This section asks what pressure brings the mean nearest-neighbour distance of AlInO3 (cubic perovskite) to 1.966 Å. A tolerance of 0.001 Å applies, and the calculations use r2SCAN in the unnamed plane-wave code. The accessible settings are limited to 0, 2, 4, 6 and 8 GPa.

A first run at 2 GPa gives 1.978 Å. The value so far is too high. It is known that pressure usually brings the atoms closer together. The next run therefore uses 4 GPa, which gives 1.972 Å.

A linear estimate based on the two most recent runs gives about 6.0 GPa. The nearest setting available is 6 GPa, and the result there is 1.966 Å. This result is within the tolerance. No further run is needed.

The table below lists all runs described above. They appear in the order in which they were made.

| pressure (GPa) | mean nearest-neighbour distance (Å) |
|---|---|
| 2 | 1.978 |
| 4 | 1.972 |
| 6 | 1.966 |